### Target density of GeBiSbSe4 (I-4m2): scan over pressure

Calculations with PET-OMAD-S in UPET were run for GeBiSbSe4 (I-4m2) to find the pressure giving a density of 7.021 g/cm³, within 0.040 g/cm³. Runs were limited to 0, 2, 4 and 8 GPa, and the answer was sought among these settings only.

The search began with a run at 0 GPa and a result of 6.590 g/cm³. Because pressure raises the density, a value that was too low pointed towards 2 GPa. The run at 2 GPa gave 6.813 g/cm³. A straight line through the last two runs reached the target at about 3.9 GPa. The nearest available setting was 4 GPa, which gave 7.013 g/cm³. The value fell within the tolerance around the target of 7.021 g/cm³, which ended the search.